For TiWS4 (Imma), the pressure is adjusted until the lattice parameter a comes to 6.20 Å, within 0.02 Å. The lattice parameter a is calculated with PET-MAD-S 1.6 in UPET 0.3.1. Runs are available only at 0, 5, 10, 15 and 20 GPa.

Starting at 10 GPa, the calculation gives 6.36 Å.

The last result was too high. The next setting was chosen on the side indicated by a known effect. That effect is that pressure usually shortens the lattice parameters. With 20 GPa, the value is 6.21 Å.

The target of 6.20 Å is reached within the tolerance. The search ends here after two runs.